Find which of 11 crystals that contain tin has a volume per atom within 0.400 Å³ of 13.444 Å³. Each candidate is calculated in turn, using PBE in VASP.

Known values of mean atomic mass for the candidates:

```json
[
  {"candidate": "CuAgSn2", "structure": "P-3m1", "mean atomic mass (u)": 102.2},
  {"candidate": "InAuPtSn", "structure": "F-43m", "mean atomic mass (u)": 156.4},
  {"candidate": "SiSn2C", "structure": "P3m1", "mean atomic mass (u)": 69.4},
  {"candidate": "SrTiSnPbO6", "structure": "R3m", "mean atomic mass (u)": 55.7},
  {"candidate": "Ge5SnN8", "structure": "F-43m", "mean atomic mass (u)": 42.4},
  {"candidate": "MgSi2SnO7", "structure": "C2", "mean atomic mass (u)": 28.3},
  {"candidate": "Ag2AuSn", "structure": "Pmm2", "mean atomic mass (u)": 132.9},
  {"candidate": "ScNbSn2", "structure": "Pmn2_1", "mean atomic mass (u)": 93.8},
  {"candidate": "CuSn2", "structure": "I4/mmm", "mean atomic mass (u)": 100.3},
  {"candidate": "Si4GeSn3", "structure": "Cm", "mean atomic mass (u)": 67.6},
  {"candidate": "V12AlSn3", "structure": "Pmmm", "mean atomic mass (u)": 62.2}
]
```

Earlier results for crystals that contain tin show that those with a higher mean atomic mass mostly have a larger volume per atom. This guides the choice. The first candidate is SiSn2C. Its volume per atom comes out at 21.950 Å³. The value is too high. Moving to a lower mean atomic mass, Ge5SnN8 (42.4 u) gives 10.846 Å³. From the last two results, a straight line places the target at about 48.7 u in mean atomic mass. We take SrTiSnPbO6 (55.7 u) and obtain 13.204 Å³. That matches the target within the tolerance, and the search is complete after three runs.